Search over strain along [010] under uniaxial stress for Si2GeN4 (Cc), target band gap 4.63 eV within 0.01 eV, using HSE06@PBE in GPAW 26.7.0. The input structures are PBE relaxed structures. Only -0.5, 0, +0.5 and +1 % are available as settings.

Beginning at -0.5 %: 4.77 eV. With the first run at an end of the range and its value too high, only one direction is left. Running +0.5 % gives 4.67 eV. The last two points, joined by a straight line, give about +0.90 %. Closest available is +1 %, giving 4.61 eV. Between +0.5 % and +1 % the result crosses the target of 4.63 eV, but both miss the tolerance, and there is no setting between them. Best result: 4.61 eV, for +1 %. A straight line between the two reaches the target near +0.83 %.